**Adjusting the strain along [010] under uniaxial stress to reach a target mean nearest-neighbour distance in CdSiGeSnO7 (P1)**

The task was to determine the strain along [010] under uniaxial stress that brings the mean nearest-neighbour distance of CdSiGeSnO7 (P1) to 1.7599 Å within 0.0004 Å. I used PBEsol in VASP 6.6.1 for this. Only the settings -2.4, -1.2, 0, +1.2 and +2.4 % can be run, and no values in between.

At 0 %, the first calculation gave 1.7619 Å.

With the result too high, I relied on the fact that stretching a crystal usually moves its atoms apart. That points towards -2.4 %, which gave 1.7583 Å.

The last two runs, joined by a straight line, suggest about -1.3 %. At -1.2 %, the nearest setting available, the result was 1.7600 Å.

With this result the target is met within the tolerance, after three runs.